Finding the thickness of a film with (10-10) faces at which GaAs (wurtzite) reaches a wanted band gap

Using Quantum ESPRESSO 7.5 with PBEsol, we search for the thickness of a film with (10-10) faces at which the band gap of GaAs (wurtzite) equals 0.756 eV, allowing 0.050 eV. Runs can be performed at 3.5, 6.9, 10.4 and 13.8 Å, but not at any intermediate setting.

We start at 10.4 Å, which gives 0.947 eV. The value is above the target. A second run at 13.8 Å is needed to find the direction, and gives 0.782 eV. That result meets the target of 0.756 eV within the tolerance, and we stop after two runs.